Finding the strain along [0001] under uniaxial stress at which TiTaMoC3 (P3m1) reaches a target mean nearest-neighbour distance

To answer at which strain along [0001] under uniaxial stress the mean nearest-neighbour distance of TiTaMoC3 (P3m1) reaches 2.175 Å within 0.001 Å, runs with r2SCAN in GPAW 26.7.0 are carried out. Only the settings -3, -2, -1 and 0 % were available for the runs.

At 0 %, the first run yields 2.186 Å. It is known that stretching a crystal usually moves its atoms apart. With the present value too high, the next run therefore uses -1 %, which yields 2.182 Å.

The last two runs, joined by a straight line, place the target at about -2.8 %. At -3 %, the nearest setting to that, the result is 2.175 Å. The tolerance is satisfied at this point, which concludes the search.